We search among 16 films with (110) faces for a crystal with an ionisation energy of 4.6 eV, within 0.1 eV. We calculate the ionisation energy for one candidate at a time with PBE+D4 in VASP. We relax all crystal structures with PBEsol before these calculations.

Earlier calculations provide the band gap of each candidate, listed in the following table.

| candidate | crystal structure | film | band gap (eV) |
|---|---|---|---|
| ZnSe(110) | zinc blende | 4.0 Å | 2.4 |
| In2SbAs(110) | – | 9 Å, Sb at the surface | 0.6 |
| GaN(110) | – | 11 Å, Ga at the surface | 1.6 |
| In2SbP(110) | – | 8 Å, Sb at the surface | 0.5 |
| Al2Ga5N7(110) | – | 11 Å, Al at the surface | 1.7 |
| AlN(110) | rock salt | 5.7 Å | 0.8 |
| In2O3(110) | C2/m | 12.7 Å | 1.0 |
| In2AsN(110) | – | 9 Å, N at the surface | 0.2 |
| CdSe(110) | zinc blende | 12.9 Å | 1.2 |
| CaSO4(110) | F-43m | 12.0 Å | 4.8 |
| Rb2IBr(110) | P4/mmm | 7.1 Å | 4.1 |
| Si2N2O(110) | Cmc2_1 | 14.1 Å | 3.7 |
| RbI(110) | CsCl type | 9.2 Å | 3.1 |
| Ga5B2N7(110) | – | 11 Å, B at the surface | 1.3 |
| RbBr(110) | CsCl type | 11.5 Å | 3.7 |
| Ga5In2N7(110) | – | 11 Å, In at the surface | 0.2 |

The choice follows a trend from earlier results: among films with (110) faces, a larger band gap mostly comes with a higher ionisation energy.

Our first calculation, for Rb2IBr(110), gives 5.7 eV.

Since the result is too high, the next candidate has a smaller band gap. ZnSe(110) (2.4 eV) gives 5.7 eV.

To bring the value down, we move to In2SbP(110), which has a smaller band gap (0.5 eV). Its result is 4.2 eV.

A linear estimate from the last two results places the target near a band gap of 1.0 eV. The nearest remaining candidate, In2O3(110) with 1.0 eV, yields 5.9 eV.

A straight line through the last two results puts the target at a band gap of about 0.6 eV. Of the remaining candidates, In2SbAs(110) comes closest (0.6 eV) and gives 4.4 eV.

From a straight line through the two most recent results, the target corresponds to a band gap of about 0.7 eV. The closest remaining crystal is AlN(110) (0.8 eV), with a result of 4.6 eV.

This makes it the crystal sought, and the search stops here.